## Search of films that contain phosphorus for a wanted ionisation energy

Calculations with PBE in GPAW were used to find, among 14 films that contain phosphorus, one whose ionisation energy is 5.340 eV, within 0.040 eV. One candidate was calculated at a time. Before these calculations, the structures were relaxed with PBEsol.

For each candidate the band gap was known beforehand from earlier calculations, as shown in the following table.

\begin{tabular}{lrrr}
\hline
candidate & crystal structure & film & band gap (eV) \\
\hline
Mg3P2(11-20) & P-3m1 & 6.2 Å & 0.7 \\
Ga2InAsP2(010) & Imm2 & 12.0 Å & 0.6 \\
Al2Ga2SbP2Cl3(100) & – & 10 Å, Sb at the surface & 1.4 \\
AlGa2P3(100) & Imm2 & 3.9 Å & 2.0 \\
Ga2In2SbAsP2(11-20) & – & 8 Å, Sb at the surface & 1.3 \\
Al2GaAs2P(11-20) & P3m1 & 7.9 Å & 1.1 \\
AlB3As2P2(010) & Cm & 8.5 Å & 0.4 \\
GaPO4(100) & I-4 & 9.9 Å & 3.3 \\
Al2GaInP4(11-20) & P3m1 & 5.9 Å & 1.2 \\
Mg5Si5As8P2(11-20) & – & 10 Å, P at the surface & 0.5 \\
AlGaInP3(010) & Cm & 3.9 Å & 2.0 \\
Si15P2N18(0001) & – & 7 Å, P at the surface & 1.4 \\
ZnSnP2(110) & I-42d & 4.0 Å & 1.2 \\
Ga2AsP(11-20) & P3m1 & 9.8 Å & 1.4 \\
\hline
\end{tabular}

Earlier results for films that contain phosphorus show that those with a larger band gap mostly have a higher ionisation energy, and this was used to guide the choice of candidates. The search was started with AlB3As2P2(010), which gave 5.143 eV. Too low, so the search moved to a larger band gap, choosing Mg5Si5As8P2(11-20) at 0.5 eV. It gave 4.717 eV. The result for Mg5Si5As8P2(11-20) moved away from the target, against the rule of thumb, so the band gap is not all that counts. The search was continued. To bring the result up, Al2GaAs2P(11-20) was taken next, as its band gap of 1.1 eV is larger. It gave 5.340 eV. A value of 5.340 eV was obtained for Al2GaAs2P(11-20), which meets the target of 5.340 eV. Three runs were needed in all.